This section asks which biaxial strain in the plane normal to [001] gives PbO (P4/nmm) a shortest interatomic distance of 2.363 Å, within 0.001 Å, and answers it with PBE+D3(BJ) calculations in the unnamed plane-wave code. Calculations can be done at 0, +0.6, +1.2, +1.8, +2.4 and +3 % and at no other setting.

A first calculation at 0 % yields 2.341 Å. It is known that stretching a crystal usually moves its atoms apart. With the current value too low, the search continues at +0.6 %, which yields 2.346 Å.

A straight line through the two latest results crosses the target near +2.64 %. The closest available setting is +2.4 %, and it yields 2.363 Å. This is within the tolerance, and the search ends.